For Si3Sn (P-4m2), which biaxial strain in the (001) plane gives an in-plane stress of 2.07 GPa within 0.40 GPa? Calculations with PET-OMat-S in UPET answer this. We can run at -3, -1.5, +1.5 and +3 % and at no other setting.

We begin at -3 % and get -3.79 GPa.

The value so far is too low. Since more stretching needs more tensile stress, the next setting is +1.5 %. It gives 1.81 GPa. This is within the tolerance. The search ends after two runs.